Question: which of the 8 crystals of space group R-3m has a maximum zone-centre phonon frequency without LO shift of 341.92 cm⁻¹, within 20.00 cm⁻¹? I calculate the maximum zone-centre phonon frequency without LO shift with PBE in the unnamed code, one candidate at a time. I already have the mean atomic mass for each of them:

| candidate | mean atomic mass (u) |
|---|---|
| Sc4InN5 | 36.47 |
| Sc4GaN5 | 31.96 |
| NaLuSe2 | 88.98 |
| AlCu | 45.26 |
| Zr3Hf2N5 | 70.07 |
| AlAg | 67.43 |
| LiAg3O2 | 60.42 |
| AlAu | 111.98 |

Earlier results for crystals of space group R-3m show that those with a higher mean atomic mass mostly have a lower maximum zone-centre phonon frequency without LO shift. I use this to choose the next candidate. The first crystal I calculate is LiAg3O2, with a maximum zone-centre phonon frequency without LO shift of 748.95 cm⁻¹. Since the value is too high, I pick NaLuSe2, whose mean atomic mass is higher at 88.98 u. Result: 181.17 cm⁻¹. Too low. I switch to a lower mean atomic mass, choosing Zr3Hf2N5 at 70.07 u: 507.23 cm⁻¹. Stopping the search. The rule I followed, together with the results so far, points to a mean atomic mass between 70.07 u and 88.98 u for the crystal I am after. I have no untried candidate in that window. Of everything I computed, NaLuSe2 came closest, at 181.17 cm⁻¹.